## Finding the share of In replaced by Ga that gives InP (zinc blende) a target density

The task is to find the share of In replaced by Ga that gives InP (zinc blende) a density of 4.44 g/cm³, to within 0.03 g/cm³. The runs use LAK in VASP. Calculations are available only at the following settings: 0, 25, 50, 75 and 100 %.

A first calculation at 100 % yields 3.99 g/cm³. Starting at an extreme setting gave a value below the target. The remaining candidates therefore all lie on one side, and 75 % is tried next. The result is 4.15 g/cm³. The last two runs, joined by a straight line, point to about 30 %. The run at 25 %, the nearest setting, gives 4.44 g/cm³. This lies within the tolerance of the target, so the search ends after three runs.